The task in this entry is to find the biaxial strain in the (001) plane at which the density of Ta3W2C5 (C2/m) comes to 15.294 g/cm³, with a tolerance of 0.040 g/cm³. I use PET-OMat-S in UPET. For this question I am restricted to runs at -4.5, -3, -1.5 and 0 %.

Beginning with 0 %, I get 14.733 g/cm³.
With the value too low at this point, I use the fact that stretching a crystal usually lowers its density. Accordingly I run -1.5 % next, which gives 14.988 g/cm³.
On a straight line through the last two runs the target lies at about -3.3 %, so I go to -3 %, the nearest setting on offer. It gives 15.272 g/cm³.
This is within the tolerance, so I stop here.